## Finding the pressure at which ZnGeN2 (R3m) reaches a set density

The aim is the pressure at which the density of ZnGeN2 (R3m) comes to 6.213 g/cm³, within 0.020 g/cm³. The runs use PBEsol in GPAW. Calculations are available only at 0, 2.5, 5, 7.5 and 10 GPa.

A first calculation at 0 GPa returns 5.967 g/cm³. The current value is too low, and pressure raises the density. This points to 2.5 GPa as the next setting. It gives 6.055 g/cm³. By a linear estimate the target lies at about 7.0 GPa. The run at 7.5 GPa, the nearest setting, gives 6.217 g/cm³. That result meets the target of 6.213 g/cm³ within the tolerance. The search stops after three runs.